The candidates are 12 films that contain nitrogen, and the target is a minimum direct gap of 0.81 eV, within 0.08 eV. Calculations with LDA in SIESTA 5.4.2 treat them one at a time. The table below lists the mean nearest-neighbour distance of every candidate, taken from earlier calculations.

```json
[
  {"candidate": "ScInN2(11-20)", "crystal structure": "P3m1", "film": "3.5 Å", "mean nearest-neighbour distance (Å)": 2.011},
  {"candidate": "Zr3Si3Br2N6F4(010)", "crystal structure": "–", "film": "7 Å, Br at the surface", "mean nearest-neighbour distance (Å)": 1.818},
  {"candidate": "InN(110)", "crystal structure": "zinc blende", "film": "7.1 Å", "mean nearest-neighbour distance (Å)": 2.100},
  {"candidate": "Zr3Si3N6Cl2F4(010)", "crystal structure": "–", "film": "7 Å, Cl at the surface", "mean nearest-neighbour distance (Å)": 1.800},
  {"candidate": "Sc2Ga3N5(110)", "crystal structure": "–", "film": "8 Å, Sc at the surface", "mean nearest-neighbour distance (Å)": 2.060},
  {"candidate": "ZnSnN2(11-20)", "crystal structure": "R3m", "film": "3.4 Å", "mean nearest-neighbour distance (Å)": 1.923},
  {"candidate": "ScN(11-20)", "crystal structure": "P6_3/mmc", "film": "5.5 Å", "mean nearest-neighbour distance (Å)": 2.044},
  {"candidate": "ZrSiN2F2(010)", "crystal structure": "–", "film": "7 Å, F at the surface", "mean nearest-neighbour distance (Å)": 1.745},
  {"candidate": "ZnSiN2(11-20)", "crystal structure": "P3m1", "film": "7.6 Å", "mean nearest-neighbour distance (Å)": 1.755},
  {"candidate": "Si3N4(0001)", "crystal structure": "P6_3/m", "film": "7.3 Å", "mean nearest-neighbour distance (Å)": 1.675},
  {"candidate": "Al4PN3(11-20)", "crystal structure": "P3m1", "film": "4.9 Å", "mean nearest-neighbour distance (Å)": 1.891},
  {"candidate": "AlGaAsN(11-20)", "crystal structure": "P3m1", "film": "5.3 Å", "mean nearest-neighbour distance (Å)": 2.012}
]
```

The choice is guided by earlier results for films that contain nitrogen: in these, a larger mean nearest-neighbour distance mostly comes with a smaller minimum direct gap.

The search opens with Si3N4(0001), at 1.81 eV. Since the result exceeds the target, the next choice is Zr3Si3Br2N6F4(010), whose mean nearest-neighbour distance of 1.818 Å is larger. It yields 2.80 eV. Contrary to the rule of thumb, Zr3Si3Br2N6F4(010) takes the value further from the target, which shows that the mean nearest-neighbour distance alone does not decide it. The search goes on. The next candidate, InN(110), has a larger mean nearest-neighbour distance of 2.100 Å, chosen because the last result was too high. Its result is 0.78 eV. This is the crystal sought, and the search ends.